This search covers 10 crystals that contain tin. The target is a Young's modulus of 33.51 GPa, with a tolerance of 6.00 GPa, and I calculate the candidates singly with PET-OMat-S in UPET 0.3.1.

Earlier calculations already provide the mean nearest-neighbour distance of each candidate. I list these values here.

\begin{tabular}{lrr}
\hline
candidate & structure & mean nearest-neighbour distance (Å) \\
\hline
NiAuSn6Bi2 & P2 & 2.79 \\
Li4Al2Ga4GeSn & Cm & 2.66 \\
WSnS4 & Imma & 2.45 \\
Na2CdSnSe4 & C2/m & 2.82 \\
Ti4ZnSnC2 & P-6m2 & 2.32 \\
Ta4V6SiSn & P-3m1 & 2.61 \\
Cu2Au2SnSb & I4mm & 2.72 \\
Ge4SnC & P3m1 & 2.29 \\
LaRhSn3 & I4mm & 2.76 \\
Si3Sn & Cmcm & 2.45 \\
\hline
\end{tabular}

I used a trend from earlier results for crystals that contain tin. Those with a larger mean nearest-neighbour distance mostly have a lower Young's modulus.

1. The first calculation, for WSnS4, gives 56.24 GPa.
2. Above target, so the next candidate is Ta4V6SiSn, with a larger mean nearest-neighbour distance of 2.61 Å. It gives 186.83 GPa.
3. For Ta4V6SiSn the value moved the wrong way, contrary to what the rule of thumb suggests. So the mean nearest-neighbour distance does not decide everything, and I carry on. Since the result is too high, I moved to NiAuSn6Bi2, whose mean nearest-neighbour distance is larger at 2.79 Å. The result is 35.69 GPa.

I therefore ended the search here, since this is the crystal I set out to find.